**Which of the crystals of space group Im-3m has the wanted effective electron mass**

Among 11 crystals of space group Im-3m, we look for an effective electron mass of 0.61 mₑ, within 0.02 mₑ. Calculations with PBEsol in VASP 6.6.1 handle one candidate at a time. The following table shows the band gap of each candidate. These values come from earlier calculations.

```
candidate     band gap (eV)
Y3AlF12                6.74
Cs3RbPb4Br12           1.43
Cs4CaPb3Br12           2.27
Cs3RbBr4               4.18
La3ScAl4O12            2.40
Cs4Br3Cl               4.54
Cs4Sn3PbI12            0.38
Al3GaF12               6.13
Cs4IBr3                4.10
Ba4Zr3HfO12            3.19
Cs4I3Cl                3.93
```

Among crystals of space group Im-3m, a larger band gap usually goes with a larger effective electron mass. The search uses this as a guide.

Starting with Ba4Zr3HfO12, we get 0.47 mₑ. That is too low, so the next candidate should have a larger band gap. The choice is Cs4Br3Cl, whose band gap is 4.54 eV. It gives 0.30 mₑ. With Cs4Br3Cl, the value went the wrong way. The band gap clearly does not tell the whole story. We continue. Being below the target, this calls for a candidate with a larger band gap. Y3AlF12, at 6.74 eV, gives 0.62 mₑ. This crystal matches 0.61 mₑ closely enough. The search is over.